ZnSe (rock salt): finding the pressure that gives a chosen Fermi velocity

Which pressure brings the Fermi velocity of ZnSe (rock salt) to 4.996 ×10⁵ m/s, within 0.020 ×10⁵ m/s? Calculations with AM05, carried out in ABINIT, settle this. Before these calculations, the structures were relaxed with r2SCAN. Calculations can be run only at the settings 0, 2, 4 and 8 GPa.

Starting at 0 GPa, we obtain 4.771 ×10⁵ m/s.

With the first run at the edge of the range and its value too low, one side of the range is closed. The next run is at 4 GPa. Its value is 4.982 ×10⁵ m/s. The tolerance is satisfied. The search therefore ends.